### Share of As replaced by P needed for a given band gap in Ga4InAs5 (I-4)

This search looks for the share of As replaced by P at which the band gap of Ga4InAs5 (I-4) comes to 1.214 eV, to within 0.060 eV. PBEsol calculations, run in Quantum ESPRESSO. The grid of settings is fixed at 0, 20, 60, 80 and 100 %, so every run has to use one of these.

The first calculation, at 20 %, returns 0.469 eV. Too low, and the direction is not yet known. Second run at 0 %: 0.218 eV. Drawing a line through the last two results gives about 79 %. At 80 % the result is 1.230 eV. This result is close enough to 1.214 eV, and the search ends.